Which of 15 films that contain tin has an electron affinity of 4.231 eV, within 0.100 eV? To find out, we calculate the electron affinity for one candidate after another with PBEsol in GPAW 26.7.0. The table below collects the mean nearest-neighbour distance for every candidate, taken from earlier calculations.

```
candidate,crystal structure,film,mean nearest-neighbour distance (Å)
CdSnP2(11-20),P3m1,4.2 Å,2.4392
Ca2GeSn(010),Amm2,4.6 Å,2.8782
CdGeSnO4(010),–,"10 Å, Ge at the surface",2.0661
Ge3Sn2Te3S2(010),Cm,8.3 Å,2.6655
SnO2(100),rutile,7.1 Å,2.0244
BaSnS2(010),P2_1/c,6.0 Å,2.6700
ZnSnO3(0001),R-3,4.7 Å,1.9253
Rb2SnCl6(111),Fm-3m,17.5 Å,2.6774
Mg2Sn(111),antifluorite,3.9 Å,2.8577
SnS2(110),I-42d,13.6 Å,2.3698
Ti3Sn3Se2S10(110),–,"8 Å, Se at the surface",2.4031
SnSiO4(100),I-4,7.9 Å,1.6899
ZnSnTe3(11-20),R3m,4.2 Å,2.7424
Sr2TiSnO6(100),I4/m,8.4 Å,2.0376
SnPbTeSe(11-20),R3m,8.7 Å,2.8382
```

Earlier results for films that contain tin show that those with a larger mean nearest-neighbour distance mostly have a smaller electron affinity, and this guides which candidate to try next.

The search begins with SnPbTeSe(11-20), at 3.902 eV. Below target. A candidate with a smaller mean nearest-neighbour distance is taken: ZnSnTe3(11-20), mean nearest-neighbour distance = 2.7424 Å, giving 4.077 eV. The linear estimate from the last two results is a mean nearest-neighbour distance of about 2.6581 Å, so we take Ge3Sn2Te3S2(010), whose mean nearest-neighbour distance of 2.6655 Å is nearest among those left. It gives 3.965 eV. The result for Ge3Sn2Te3S2(010) moved away from the target, against the rule of thumb, so the mean nearest-neighbour distance is clearly not all that counts. The search continues. Because the result is too low, we choose CdSnP2(11-20) next, whose mean nearest-neighbour distance of 2.4392 Å is smaller. Its value is 4.045 eV. Fitting a straight line through the two most recent results gives a mean nearest-neighbour distance of about 1.9131 Å, and the nearest remaining candidate, ZnSnO3(0001) at 1.9253 Å, yields 4.221 eV. With this result the search is complete, as this crystal is the one we set out to find.